The question was at which strain along [001] under uniaxial stress the minimum direct gap of Sb2AsPO10 (C2) would be 2.10 eV, with a tolerance of 0.01 eV. It was answered by runs with revPBE+D3(BJ) in CP2K 2026.2. Structural relaxation had been carried out earlier with a different method, PBE. Only the settings -2.25, -1.5, -0.75 and 0 % were open to calculation.

At 0 %, the starting point, the result was 2.04 eV. The first run, at an extreme setting, had fallen short of the target. With only one direction open, -0.75 % came next. Its result was 2.10 eV. This met the tolerance, and the search stopped after two runs.